**The pressure at which Cs2AuPtO6 (Fm-3m) reaches a chosen lattice parameter a**

The task was to determine the pressure that brings the lattice parameter a of Cs2AuPtO6 (Fm-3m) to 8.26 Å within 0.02 Å. I used PBE in CP2K 2026.2 for this. Only the settings 0, 5, 10, 15 and 20 GPa can be run, and no values in between.

The starting point was 20 GPa, where the result was 8.09 Å.

With the result too low, I relied on the fact that pressure usually shortens the lattice parameters. That points towards 15 GPa, which gave 8.17 Å.

Drawing a straight line through the last two results, one arrives at about 9.4 GPa. The closest setting available is 10 GPa, and it gave 8.26 Å.

With this result the target is met within the tolerance, after three runs.